Search over pressure for KAlTeS (Pmm2), target lattice parameter b 4.15 Å within 0.01 Å, using PET-OMat-S in UPET 0.3.1. Only 0, 1.5, 3 and 4.5 GPa are available as settings.

Beginning at 0 GPa: 4.32 Å.

So far the value is too high. It is known that pressure usually shortens the lattice parameters, so the next run uses 3 GPa and gives 4.15 Å.

The target of 4.15 Å is met within tolerance, so the search stops here.